Target: a band gap of 1.74 eV (tolerance 0.20 eV) among 9 crystals that contain scandium. I run PBE in VASP 6.6.1 on one candidate after another. Structure relaxation was done earlier, with PBEsol.

I already have the mean atomic mass for each of them:

```json
[
  {"candidate": "Sc2GaBN4", "structure": "Pm", "mean atomic mass (u)": 28},
  {"candidate": "ScRh6Se2C2", "structure": "Pm", "mean atomic mass (u)": 77},
  {"candidate": "ScGaN2", "structure": "R-3m", "mean atomic mass (u)": 36},
  {"candidate": "LaSc3B4O12", "structure": "R32", "mean atomic mass (u)": 25},
  {"candidate": "ScNbSiGe", "structure": "Pmc2_1", "mean atomic mass (u)": 60},
  {"candidate": "YSc2GaN4", "structure": "C2/m", "mean atomic mass (u)": 38},
  {"candidate": "SrSc2HfO6", "structure": "Imm2", "mean atomic mass (u)": 45},
  {"candidate": "Y6ScGaN8", "structure": "C2/m", "mean atomic mass (u)": 48},
  {"candidate": "CsRbScTlCl6", "structure": "F-43m", "mean atomic mass (u)": 68}
]
```

I go by a trend from earlier results for crystals that contain scandium: the ones with a higher mean atomic mass mostly have a smaller band gap.

The first crystal I calculate is ScGaN2, with a band gap of 1.44 eV. Below target, so I go to Sc2GaBN4, with a lower mean atomic mass of 28 u, and get 1.86 eV. This is the crystal sought. Search finished after two runs.